The aim is to find the biaxial strain in the (111) plane at which LiMg2Pt (Heusler) has a Fermi velocity of 8.261 ×10⁵ m/s (within 0.007 ×10⁵ m/s), using TPSS calculations carried out with Quantum ESPRESSO. For every crystal, the structure entering these calculations had first been relaxed with PBE. At -1, 0, +1 and +2 %, and at no other setting, runs could be performed.

Starting at +1 %, the calculation yields 8.205 ×10⁵ m/s. With the result too low and no direction yet known, a second calculation at -1 % gives 8.308 ×10⁵ m/s.

A straight line through the last two runs reaches the target at about -0.1 %. The nearest available setting is 0 %, which gives 8.266 ×10⁵ m/s. Since this is within the tolerance, no further runs are needed, and the search is complete after three runs.

Below, the complete set of runs described in this section is given in the sequence in which they were made.

```
strain (%)  mean Fermi velocity (×10⁵ m/s)
1                                    8.205
-1                                   8.308
0                                    8.266
```